**ZrSi5N8 (I-4): choosing the biaxial strain in the (001) plane to obtain a given mean nearest-neighbour distance**

At what biaxial strain in the (001) plane does the mean nearest-neighbour distance of ZrSi5N8 (I-4) come to 1.7536 Å, within a tolerance of 0.0005 Å? This is settled by calculations at the PET-OMAD-S level in UPET. Calculations are, however, available only at -1.5, -0.75, 0, +0.75 and +1.5 %, so the answer must be drawn from these settings alone.

Starting at +0.75 %, one obtains 1.7613 Å. -0.75 % is the setting taken next. The reasoning is straightforward: the value is at present too high, and stretching a crystal usually moves its atoms apart. At -0.75 % the calculation gives 1.7565 Å. Taking the last two results to lie on a straight line gives an estimate of about -1.66 %, and the run is made at the nearest available setting, -1.5 %. It gives 1.7539 Å. With the target met to within the tolerance, nothing further is required.